Choice of biaxial strain in the (0001) plane for a target density of Ni3SnPbS2 (R-3m)

The aim is to find the biaxial strain in the (0001) plane at which the density of Ni3SnPbS2 (R-3m) reaches 7.773 g/cm³, within 0.008 g/cm³. Calculations with PET-MAD-S 1.6 in UPET are used. The available settings are limited to 0, +1, +2 and +3 %.

The run at 0 % comes first and gives 7.817 g/cm³.

The current value is too high, and stretching a crystal usually lowers its density. The search therefore moves to +1 %, which yields 7.774 g/cm³.

The result is within tolerance, which ends the search after two runs.